# Finding the pressure that gives Sn3As4 (P-43m) a chosen volume per atom

Goal: a volume per atom of 26.9 Å³ for Sn3As4 (P-43m), within 0.1 Å³, by choosing the pressure. Method: r2SCAN, run in VASP. Runs are available only at 0, 1, 2 and 3 GPa.

At 0 GPa, the first run yields 28.1 Å³. So far the value is too high. We know that pressure lowers the volume per atom. The search therefore moves to 1 GPa. The result is 27.5 Å³.

Draw a straight line through the last two results. It meets the target near 2.0 GPa. We run the nearest setting, 2 GPa, and get 27.0 Å³. The result is close enough to 26.9 Å³. The search is complete after three runs.